The task is to find the biaxial strain in the (001) plane at which the density of Na2CO3 (C2/m) reaches 2.418 g/cm³, within 0.005 g/cm³. We answer it with MACE-MPA-0 calculations in MACE. Calculations are available only at -2.4, -1.2, 0, +1.2 and +2.4 %, so the answer has to be chosen from among these settings.

At -2.4 %, the first run gives a value of 2.438 g/cm³. As the value we have is too high, we use the fact that stretching a crystal usually lowers its density to decide where to go next. This points to -1.2 %, for which the calculation gives 2.418 g/cm³. Since this lies within the tolerance of the target value, we stop here, having made two runs in total.